## Picking a crystal by its bulk modulus from crystals that contain rubidium

The question is which of 11 crystals that contain rubidium has a bulk modulus of 22.3 GPa, to within 3.0 GPa. To answer it, we calculate the bulk modulus candidate by candidate, using PBEsol in VASP 6.6.1.

Each candidate's mean nearest-neighbour distance is known from earlier calculations, as shown in this table:

| candidate | structure | mean nearest-neighbour distance (Å) |
|---|---|---|
| RbBr | rock salt | 3.424 |
| CsRbSnCl6 | F-43m | 2.708 |
| Rb4Br3F | Pm-3m | 3.334 |
| RbTlH2 | P4/mmm | 2.925 |
| RbKBr2 | P4/mmm | 3.358 |
| CsRb | CsCl type | 5.002 |
| Rb2Zr2O5 | P4/mmm | 2.231 |
| RbScHf2O6 | P4/mmm | 2.112 |
| RbKPtCl6 | F-43m | 2.573 |
| Rb4HgP2 | R-3m | 2.974 |
| Cs3Rb2I3Br2 | I4/mmm | 3.591 |

Here is a helpful pattern from earlier results: among crystals that contain rubidium, the bulk modulus mostly falls as the mean nearest-neighbour distance rises. So we let the mean nearest-neighbour distance guide our choice.

We begin with Rb2Zr2O5, and the result is 90.5 GPa. The value is above the target. We move to a larger mean nearest-neighbour distance and pick RbBr, with 3.424 Å, which gives 14.0 GPa. With a straight line through the last two results, the target should be at a mean nearest-neighbour distance of about 3.295 Å. Nearest to that among the rest is Rb4Br3F, at 3.334 Å, which gives 15.1 GPa. Since the result is too low, the next candidate should have a smaller mean nearest-neighbour distance. We take Rb4HgP2 (2.974 Å) and get 16.0 GPa. We are below the target, which points to a smaller mean nearest-neighbour distance. The next candidate is RbTlH2, with a mean nearest-neighbour distance of 2.925 Å, and it gives 23.1 GPa. This crystal meets the target of 22.3 GPa, so no more candidates need to be checked. In total the search took five runs.